### Si3C (P3m1): finding the thickness of a film with (11-20) faces that gives the wanted surface energy

Our target is a surface energy of 0.63 J/m² for Si3C (P3m1), within 0.01 J/m². We vary the thickness of a film with (11-20) faces and calculate each setting with PBEsol in GPAW. At present the workflow accepts just the settings 6.7, 8.4, 10.1 and 11.8 Å.

The first result is 0.58 J/m², at 11.8 Å.

Because the first run starts at the end of the available range and falls short of the target, the search continues only on the remaining side. Setting 8.4 Å follows and yields 0.73 J/m².

We now know the target lies between 8.4 Å and 11.8 Å. A run at 10.1 Å, in between, gives 0.63 J/m².

The value is close enough to 0.63 J/m², so no further runs follow.